Biaxial strain in the (0001) plane and the in-plane stress of ZnPbBiCl (P-6m2)

At which biaxial strain in the (0001) plane does the in-plane stress of ZnPbBiCl (P-6m2) reach 0.8 GPa, within 0.2 GPa? Calculations with rev-vdW-DF2 in VASP answer this. We can compute results at -2, -1, +1 and +2 %, and at no other setting.

The first run, at -1 %, gives -0.9 GPa.

The current result is too low. Because more stretching needs more tensile stress, the search turned to +1 %, which gave 0.8 GPa.

This matches the target within the tolerance, so the search ends after two runs.